The task was to find, among 13 crystals of space group P4/mmm, one whose density of states near the Fermi level was 0.174 states/eV per atom within 0.010 states/eV per atom. Candidates were calculated one at a time with PBE+D3(BJ) in VASP. The mean atomic mass was already known for each candidate and is listed below.

| candidate | mean atomic mass (u) |
|---|---|
| LiIn | 60.9 |
| GaCuS2 | 49.3 |
| Ga2Cu | 67.7 |
| HgPbF6 | 65.2 |
| MnPbF6 | 47.0 |
| AgSe3 | 86.2 |
| Na5PF2 | 23.0 |
| AlInO2 | 43.4 |
| VWSe2N2 | 70.1 |
| AgSn | 113.3 |
| AlTlAs2 | 95.3 |
| InAg | 111.3 |
| MgCuO2 | 30.0 |

In earlier results for crystals of space group P4/mmm, the density of states near the Fermi level was mostly higher when the mean atomic mass was higher. The candidates were chosen with this in mind. For the first candidate, InAg, the density of states near the Fermi level came out as 0.336 states/eV per atom. Since the result was too high, we chose VWSe2N2, with a lower mean atomic mass of 70.1 u. It gave 0.669 states/eV per atom. VWSe2N2 did not follow the rule of thumb, and its result moved away from the target. The mean atomic mass was clearly not all that mattered, and we kept going. To bring the value down, we picked Na5PF2, with a lower mean atomic mass of 23.0 u, and obtained 0.062 states/eV per atom. Following a straight line through the last two points to a mean atomic mass of about 31.7 u, we chose MgCuO2 (30.0 u). The result was 0.178 states/eV per atom. After four runs, MgCuO2 gave 0.178 states/eV per atom and met the target.